Selection among crystals of space group P3m1 by elastic constant C13

A crystal is sought among 14 crystals of space group P3m1 whose elastic constant C13 lies within 7.00 GPa of 119.73 GPa. The candidates are calculated in turn with SevenNet-0, run in SevenNet. The mean nearest-neighbour distance of each candidate is known from earlier calculations and is listed below.

| candidate | mean nearest-neighbour distance (Å) |
|---|---|
| HfWC | 2.20 |
| In2NiAgPd | 2.67 |
| AlGaInSb3 | 2.72 |
| InCoCu | 2.57 |
| Zr2HfTi3N6 | 2.19 |
| Ge7Pb | 2.52 |
| CoNiRh | 2.51 |
| Al4GaBN6 | 1.82 |
| Ge2Sn4Te5Se | 2.97 |
| Al2NiCuPt | 2.46 |
| AlGa2SbP2 | 2.41 |
| AlGaSbAs | 2.53 |
| Al6SbN5 | 1.97 |
| In3TlSb4 | 2.87 |

For crystals of space group P3m1, earlier results suggest that a larger mean nearest-neighbour distance usually comes with a lower elastic constant C13, so the choice follows that trend.

The calculation for InCoCu, the first candidate, gives an elastic constant C13 of 76.17 GPa.

Since the value falls short of the target, we turn to a crystal with a smaller mean nearest-neighbour distance, AlGa2SbP2 (2.41 Å). Its result is 45.10 GPa.

The result for AlGa2SbP2 departs from the expected trend and takes the value away from the target, so the mean nearest-neighbour distance cannot be all that matters. The search continues. A candidate with a smaller mean nearest-neighbour distance should bring the value up. The next one is Al6SbN5, whose mean nearest-neighbour distance is 1.97 Å, and it gives 55.57 GPa.

This is too low, so a crystal with a smaller mean nearest-neighbour distance is taken next: Al4GaBN6, with 1.82 Å. It gives 114.89 GPa.

Its result lies within the tolerance, so this is the crystal that was looked for.